In this exercise, the maximum zone-centre phonon frequency without LO shift of 17 crystals that contain tellurium is calculated candidate by candidate with LDA in VASP 6.6.1, until one is found at 96.0 cm⁻¹ within 10.0 cm⁻¹. We begin from the values of mean nearest-neighbour distance found in earlier calculations, which are given for each candidate in the table.

| candidate | structure | mean nearest-neighbour distance (Å) |
|---|---|---|
| Li5GaTeN2 | P4/mmm | 2.0666 |
| BaAgTeF | P4/nmm | 2.7145 |
| Hg3TeS2 | P3m1 | 2.5646 |
| LaTe | rock salt | 3.1756 |
| MgTe | P4_2/mnm | 2.7464 |
| CeTeO | half-Heusler | 2.8456 |
| Zn3SiTe | Pmmm | 2.4703 |
| ZnTe | wurtzite | 2.6001 |
| Ga2CdTe4 | I-4 | 2.6370 |
| Zn2TeSe | P3m1 | 2.4655 |
| BaTe | rock salt | 3.4504 |
| Cd3TeS2 | P3m1 | 2.5423 |
| ZnTe | rock salt | 2.8056 |
| Hg6TeSe3S2 | P3m1 | 2.5943 |
| ZrTe | NiAs type | 2.8826 |
| GeTe | R3m | 2.8256 |
| Hg4Te3Se | P-43m | 2.7138 |

Since earlier results for crystals that contain tellurium show that a larger mean nearest-neighbour distance mostly accompanies a lower maximum zone-centre phonon frequency without LO shift, we let the mean nearest-neighbour distance guide the choice.

For MgTe, the first candidate, the maximum zone-centre phonon frequency without LO shift is found to be 279.5 cm⁻¹.

The value lies above the target, which points to a crystal with a larger mean nearest-neighbour distance. For LaTe, with 3.1756 Å, the result is 160.7 cm⁻¹.

A linear estimate from the last two results places the target near a mean nearest-neighbour distance of 3.4093 Å. The closest remaining candidate is BaTe, with 3.4504 Å. It yields 100.0 cm⁻¹.

The value is within the tolerance of the target, and this crystal is the one sought.